This memo tracks a search on GaInCu2O4 (P-3m1). The thickness of a film with (10-10) faces is varied until the minimum direct gap is 0.965 eV within 0.010 eV. All runs use PBEsol in Quantum ESPRESSO 7.5. We can run at 5.4, 8.2, 10.9 and 13.6 Å and at no other setting.

Run 1 at 8.2 Å gives 0.817 eV. That is too low. One run does not show which way to go, so a second run is made at 13.6 Å. It gives 0.717 eV. That step moved away from the target. A run on the other side, at 5.4 Å, gives 0.966 eV. This falls within the tolerance, and the search is done.